## Matching a wanted maximum zone-centre phonon frequency without LO shift within a set of crystals of space group Cmmm

This search looks among 12 crystals of space group Cmmm for one with a maximum zone-centre phonon frequency without LO shift of 693 cm⁻¹, within 20 cm⁻¹. Candidates are calculated one by one with PET-OMat-S in UPET. The mean nearest-neighbour distance of every candidate is known from earlier calculations. We list them below.

| candidate | mean nearest-neighbour distance (Å) |
|---|---|
| Fe9Pd2Pt | 2.624 |
| ZrHf3N4 | 2.257 |
| AlCo2Mo | 2.556 |
| Cu3Rh | 2.591 |
| AgW | 2.698 |
| TaNb3O8 | 2.031 |
| HfGe3Sn2S9 | 2.532 |
| Ti3NbCo12 | 2.520 |
| NbVSi2 | 2.500 |
| Ge3SnSe4 | 2.847 |
| TiNi2PtSi8 | 2.388 |
| BiVO4 | 1.972 |

For crystals of space group Cmmm, earlier results link the mean nearest-neighbour distance and the maximum zone-centre phonon frequency without LO shift. A larger mean nearest-neighbour distance mostly means a lower maximum zone-centre phonon frequency without LO shift. The choice of candidates follows this rule.

1. The search begins with NbVSi2. Its maximum zone-centre phonon frequency without LO shift is 399 cm⁻¹.
2. This is too low, so the next candidate has a smaller mean nearest-neighbour distance: TaNb3O8, with 2.031 Å. It gives 702 cm⁻¹.

This is the crystal we were looking for. No more candidates are needed.